## Matching a wanted Fermi velocity among crystals of the CdI2 type

Which of 8 crystals of the CdI2 type has a Fermi velocity of 2.90 ×10⁵ m/s, to within 0.09 ×10⁵ m/s? We calculate the Fermi velocity with LDA (VWN) in FLEUR MaX-R8.1, one candidate at a time. Before these calculations, the structures were relaxed with a different method, r2SCAN+D3(BJ). Before any calculation, we already know the mean atomic mass of each candidate, as listed below.

| candidate | mean atomic mass (u) |
|---|---|
| TaS2 | 82 |
| MgSe2 | 61 |
| HfTe2 | 145 |
| VS2 | 38 |
| TiTe2 | 101 |
| CoO2 | 30 |
| IrTe2 | 149 |
| TiSe2 | 69 |

Earlier results for crystals of the CdI2 type show that those with a higher mean atomic mass mostly have a higher Fermi velocity. We use this to guide the choice. We begin with TiSe2, for which the calculation gives 3.64 ×10⁵ m/s. The result is above the target. We therefore try VS2, with a lower mean atomic mass of 38 u, and obtain 3.14 ×10⁵ m/s. This is too high, so we turn to a crystal with a lower mean atomic mass: CoO2, whose mean atomic mass is 30 u. It gives 1.59 ×10⁵ m/s. The search stops here without finding the crystal. The rule we followed, together with what we have computed, points to a mean atomic mass between 30 u and 38 u, but no candidate left to try has a value there. Of the crystals examined, VS2 came nearest, with 3.14 ×10⁵ m/s.